Our task is to find the share of S replaced by Te at which PtS (P4_2/mmc) has a maximum zone-centre vibration frequency of 329.5 cm⁻¹, within 3.0 cm⁻¹. Calculations with PET-OMAD-S, run in UPET, will answer it. We can carry out runs at 0, 25, 50 and 75 % and at no other settings.

The first run, at 25 %, gives 410.0 cm⁻¹. Too high, then. One point says nothing about direction, so we add a run at 75 % and obtain 321.0 cm⁻¹. Since 25 % and 75 % bracket the target, the next run is at 50 %, between the two. The result is 337.7 cm⁻¹. No available setting meets the tolerance. The neighbours 50 % and 75 % bracket 329.5 cm⁻¹, yet both miss it by too much. The best we can offer is 50 %, which gives 337.7 cm⁻¹. Interpolating linearly between them puts the target at roughly 62 %.